# The strain along [0001] under uniaxial stress at which GaInBi2S6 (P-6m2) reaches a target uniaxial stress

We want to find the strain along [0001] under uniaxial stress at which the uniaxial stress of GaInBi2S6 (P-6m2) reaches -1.3 GPa, within 0.1 GPa. We answer this with calculations using PBEsol in VASP 6.6.1. The runs are limited to -3, -1.5, +1.5 and +3 %.

At +1.5 %, the first run gives 0.8 GPa. It is known that more stretching needs more tensile stress. The current value is too high, so the next setting was -1.5 %. This run gave -0.7 GPa. Fitting a straight line to the last two runs, we expect the target at about -2.7 %. We run at -3 %, as close as we can get. The result is -1.3 GPa. This is within the tolerance, and the search is finished.

Every run from the steps above appears in the table below, with the first run at the top.

```
strain (%)  uniaxial stress (GPa)
1.5                           0.8
-1.5                         -0.7
-3                           -1.3
```